This section searches 13 crystals that contain titanium for a Debye temperature of 352.23 K ± 10.00 K. Calculations use MACE-MPA-0 in MACE 0.3.16, one candidate at a time. The volume per atom of each candidate is known from earlier calculations:

| candidate | volume per atom (Å³) |
|---|---|
| TiCu2AgMo (I4mm) | 14.914 |
| TiMo (Cmmm) | 15.984 |
| Ba2TiRuO6 (Fm-3m) | 13.243 |
| CaTiTeO2 (P4/mmm) | 18.267 |
| Ba2TiRuO6 (P4/mmm) | 13.300 |
| Zr2Hf3TiN6 (C2/m) | 11.586 |
| Hf4TiC5 (Immm) | 12.190 |
| ZrTiCr2N4 (Pmm2) | 9.676 |
| ZrTiV2Co4Si4 (Pm) | 13.082 |
| TiNbO4 (Pc) | 10.324 |
| Ti3TaNbRu5 (Pm) | 15.088 |
| TiTaNb2O8 (Pmmm) | 11.897 |
| TiAlCuRh (F-43m) | 14.144 |

The choice of the next candidate follows a trend seen in earlier results for crystals that contain titanium: a larger volume per atom mostly comes with a lower Debye temperature.

1. Candidate 1: Ba2TiRuO6 (P4/mmm), result 490.88 K.
2. This is too high, so a crystal with a larger volume per atom is next: Ti3TaNbRu5, with 15.088 Å³. It gives 314.77 K.
3. A straight line through the last two results puts the target at a volume per atom of about 14.708 Å³. Of the candidates left, TiCu2AgMo comes nearest, at 14.914 Å³, and it gives 291.48 K.
4. With TiCu2AgMo, the search moved away from the target, showing that volume per atom is not all that counts. Since the value is below the target, TiAlCuRh is chosen for its smaller volume per atom (14.144 Å³). Result: 352.86 K.

Search complete: this crystal meets 352.23 K.